For GaAs (zinc blende), the mean nearest-neighbour distance should come to 2.4373 Å, within 0.0009 Å, and the task is to find the strain along [111] under uniaxial stress that does this. Calculations are made with PBEsol in VASP. The calculations can be set up at -1, 0, +1 and +2 %, and at no other settings.

I start at 0 %, which gives 2.4512 Å. The value so far is too high. Since stretching a crystal usually moves its atoms apart, the next run moves to -1 %, which gives 2.4377 Å. That is close enough to the target of 2.4373 Å, and the search stops after two runs.